Which of 11 crystals of space group P4/m has an elastic constant C44 of 48.98 GPa, within 3.00 GPa? Candidates are calculated one after another with MACE-MPA-0 in MACE 0.3.16.

Values of mean nearest-neighbour distance already calculated for the candidates are collected in the following table.

```
candidate,mean nearest-neighbour distance (Å)
Sr2HfNbO6,2.1855
HfCd2SnO6,2.1319
Al5CoNi4,2.4832
Li2BiSbO6,2.0920
Li2VBiO6,2.0239
HfGe2SnO6,2.1365
Sr2ZrHfO6,2.2027
Fe5NiRh4,2.5487
CaHfB4C4,1.7314
ReWS6,2.2774
Sr2ZrPbO6,2.2264
```

For crystals of space group P4/m, earlier calculations indicate that the elastic constant C44 is mostly higher where the mean nearest-neighbour distance is larger. Candidates are selected with this in mind.

The search starts with Sr2ZrHfO6, for which 89.05 GPa is obtained. This is too high, so a crystal with a smaller mean nearest-neighbour distance is taken next: Li2VBiO6, with 2.0239 Å. It gives 43.36 GPa. A linear estimate from the last two results places the target near a mean nearest-neighbour distance of 2.0459 Å. The closest remaining candidate, Li2BiSbO6 at 2.0920 Å, yields 46.83 GPa. This matches 48.98 GPa within the tolerance, so the search is concluded with this crystal.